Among 9 crystals of the CsCl type that contain ruthenium, we seek one whose density of states near the Fermi level equals 0.8 states/eV per atom within 0.1 states/eV per atom, evaluating the candidates one after another with WC in FLEUR MaX-R8.1. Before these calculations, the structures had been relaxed with PBE. The mean atomic mass is already known for every candidate and is listed in the table below.

\begin{tabular}{lr}
\hline
candidate & mean atomic mass (u) \\
\hline
NiRu & 79.9 \\
NbRu & 97.0 \\
TaRu & 141.0 \\
AlRu & 64.0 \\
CoRu & 80.0 \\
HfRu & 139.8 \\
FeRu & 78.5 \\
IrRu & 146.6 \\
TiRu & 74.5 \\
\hline
\end{tabular}

The choice of candidates was guided by earlier results for crystals of the CsCl type that contain ruthenium, in which a higher mean atomic mass mostly came with a higher density of states near the Fermi level.

The first candidate is IrRu, whose density of states near the Fermi level comes out as 1.9 states/eV per atom. Since the result lies above the target, we turn to a crystal with a lower mean atomic mass, namely CoRu (80.0 u), which yields 1.7 states/eV per atom. This is too high, so a crystal with a lower mean atomic mass comes next: AlRu, whose mean atomic mass is 64.0 u. It gives 0.8 states/eV per atom. This crystal therefore meets the target of 0.8 states/eV per atom, which completes the search after three runs.